Goal: find, among 12 sulfur-doped crystals that contain selenium, one with a gap between filled and empty levels of 0.412 eV (±0.050 eV). Each candidate is calculated in turn with r2SCAN+D3(BJ) in VASP. The distance to the site's neighbours of every candidate is already known from previous calculations:

| candidate | crystal structure | defect | mean distance to neighbours (Å) |
|---|---|---|---|
| BiSbTeSe2 | Cm | S-doped, cell of 30 atoms | 2.726 |
| HgSe | P3_221 | S-doped, cell of 24 atoms | 2.413 |
| Se | P3_121 | S-doped, cell of 27 atoms | 2.235 |
| BiSe | P-3m1 | S-doped, cell of 36 atoms | 2.764 |
| SiSe2 | Ibam | S-doped, cell of 36 atoms | 2.140 |
| BiSb3Te3Se3 | R3m | S-doped, cell of 30 atoms | 2.673 |
| MoSe2 | R3m | S-doped, cell of 36 atoms | 2.403 |
| W3MoSe8 | P-6m2 | S-doped, cell of 36 atoms | 2.407 |
| Sb4Te5Se | R3m | S-doped, cell of 40 atoms | 2.705 |
| SnSe2 | CdI2 type | S-doped, cell of 27 atoms | 2.602 |
| Ga2TeSe | P6_3mc | S-doped, cell of 32 atoms | 2.410 |
| AlSe | P-6m2 | S-doped, cell of 32 atoms | 2.332 |

Going by past results for sulfur-doped crystals that contain selenium, those with a larger distance to the site's neighbours mostly show a smaller gap between filled and empty levels, and the candidate is chosen accordingly.

First up: S-doped Ga2TeSe, giving 0.915 eV. Too high. A larger distance to the site's neighbours should help, so S-doped SnSe2 (2.602 Å) comes next and yields 0.971 eV. S-doped SnSe2 breaks the rule of thumb and moves away from the target. The distance to the site's neighbours isn't everything. Since the value is too high, the next candidate is S-doped BiSe, whose distance to the site's neighbours is larger (2.764 Å). Result: 0.000 eV. By a linear estimate the target needs a distance to the site's neighbours of about 2.695 Å. I ran S-doped Sb4Te5Se (2.705 Å), the nearest remaining, and got 0.298 eV. A straight line through the last two results puts the target at a distance to the site's neighbours of about 2.682 Å. Closest among those left is S-doped BiSb3Te3Se3 (2.673 Å), which gives 0.426 eV. This crystal fits, so the search stops.